At which biaxial strain in the (010) plane does the volume per atom of TiVSi2 (Pmm2) come to 13.54 Å³, within 0.02 Å³? Calculations with MACE-MPA-0, run in MACE, are used to find out. Calculations are available only at -1.2, 0, +1.2 and +2.4 %.

The first run, at 0 %, gives 13.68 Å³. At this stage the result is too high. It is known that stretching a crystal usually gives it more volume, so the search moved to -1.2 %, which gave 13.54 Å³. This lies within the tolerance, so the search ends here.